Searching among crystals that contain gallium for a chosen heat capacity at 300 K

Which of 15 crystals that contain gallium reaches a heat capacity at 300 K of 24.8 J/(K·mol of atoms), within 0.2 J/(K·mol of atoms)? We compute candidates one by one using PBEsol in VASP 6.6.1. Below, the table gives each candidate with its mean nearest-neighbour distance from earlier calculations.

| candidate | mean nearest-neighbour distance (Å) |
|---|---|
| GaCuTe2 (I-42d) | 2.568 |
| Ga3AsP2 (I-4m2) | 2.376 |
| SrGaGeH (P3m1) | 2.110 |
| GaAuO2 (P6_3/mmc) | 2.018 |
| Ga2InP3 (Imm2) | 2.381 |
| AlGa3P4 (R3m) | 2.356 |
| GaB2SbAs2 (I-4m2) | 2.213 |
| Ga4PN3 (P-43m) | 2.032 |
| AlGa2N3 (P3m1) | 1.920 |
| AlGaCo2 (Heusler) | 2.451 |
| AlGaAu (half-Heusler) | 2.607 |
| ZnGa2Te4 (I-4) | 2.635 |
| LaGa2 (P6/mmm) | 2.744 |
| Ga3InN4 (Cm) | 1.967 |
| Ga3InP4 (I-42m) | 2.377 |

Within crystals that contain gallium, earlier results show that a larger mean nearest-neighbour distance mostly means a higher heat capacity at 300 K. The search relies on this rule for these crystals only.

1. First candidate: AlGaAu. Its heat capacity at 300 K comes out at 24.1 J/(K·mol of atoms).
2. Below target, so a larger mean nearest-neighbour distance is next: ZnGa2Te4 (2.635 Å) gives 24.2 J/(K·mol of atoms).
3. Since the value is too low, we try LaGa2, which has a larger mean nearest-neighbour distance (2.744 Å). Result: 24.8 J/(K·mol of atoms).

This is the crystal we want, and the search ends.